The task is to find which of 11 crystals that contain arsenic has a volume per atom of 24.7 Å³, within 0.6 Å³. The volume per atom is calculated with MACE-MPA-0 in MACE, one candidate at a time. The table below gives the mean atomic mass of each candidate, which is known beforehand.

| candidate | mean atomic mass (u) |
|---|---|
| Li4Zn4As3P (P-43m) | 45.42 |
| Al3GaInAs5 (R3m) | 64.01 |
| ZnBeSi2As4 (I-42m) | 53.78 |
| Al2GaIn3As4P2 (C2) | 69.15 |
| YAsO4 (I4_1/amd) | 37.97 |
| Mg3Sb2As2P2 (Cmm2) | 58.69 |
| KAsO2 (R-3m) | 36.50 |
| Na2TaAsO6 (R-3) | 39.78 |
| LiAlAs2O7 (C2) | 26.89 |
| In6As3P2N (P3m1) | 82.47 |
| Al4Ga4AsP3N4 (R3m) | 38.17 |

Among crystals that contain arsenic, a higher mean atomic mass has mostly gone together with a larger volume per atom in earlier results, and the search makes use of this.

We begin with YAsO4 and obtain 13.7 Å³.

Too low. Following the rule of thumb, we choose Al2GaIn3As4P2, whose mean atomic mass of 69.15 u is higher, and find 25.4 Å³.

A linear estimate from the last two results places the target near a mean atomic mass of 67.28 u. The closest candidate left is Al3GaInAs5, with 64.01 u. It yields 24.6 Å³.

Its result lies within the tolerance of the target, so this is the crystal sought, found after three runs.